The aim was a phonon-limited electron mobility at 300 K of 1505.3 cm²/(V s) for ZnTe (zinc blende), to within 6.0 cm²/(V s), by adjusting the pressure. The calculations used PBEsol in Quantum ESPRESSO 7.5. The mobility also draws on other calculations: HSE06 bands from VASP, and GGA electron–phonon couplings from Quantum ESPRESSO. Please keep in mind that only 0, 0.5, 1, 1.5 and 2 GPa can be computed. Intermediate settings are not accessible.

At 0 GPa, the calculation gives 1424.6 cm²/(V s). An extreme setting was used first, and the value it produced is too low. The remaining options are all on one side, so the next run is at 0.5 GPa, with the result 1447.7 cm²/(V s). Going further in the same direction, at 1 GPa, the result was 1473.8 cm²/(V s). Drawing a straight line through the two most recent points puts the target near 1.60 GPa, so the next run is at 1.5 GPa, the closest setting available, and it yields 1506.5 cm²/(V s). This agrees with 1505.3 cm²/(V s) within the tolerance, so no further runs are needed.

The table that follows lists each of the runs described above, in the order in which they were carried out.

```json
[
  {"pressure (GPa)": 0, "electron mobility at 300 K (cm²/(V s))": 1424.6},
  {"pressure (GPa)": 0.5, "electron mobility at 300 K (cm²/(V s))": 1447.7},
  {"pressure (GPa)": 1, "electron mobility at 300 K (cm²/(V s))": 1473.8},
  {"pressure (GPa)": 1.5, "electron mobility at 300 K (cm²/(V s))": 1506.5}
]
```